I looked for the biaxial strain in the (0001) plane at which the volume per atom of Si9GeC2 (P3m1) reaches 17.947 Å³, within 0.030 Å³, by calculating it with PBE in VASP. Only 0, +0.75, +1.5 and +2.25 % can be used as settings.

At 0 %, the first calculation yields 17.529 Å³. The value so far is too low. Since stretching a crystal usually gives it more volume, I moved to +1.5 %, which gave 17.958 Å³.

This is within the tolerance of the target, so I stopped the search here. An interpolation between the runs places exactly 17.947 Å³ at about +1.462 %.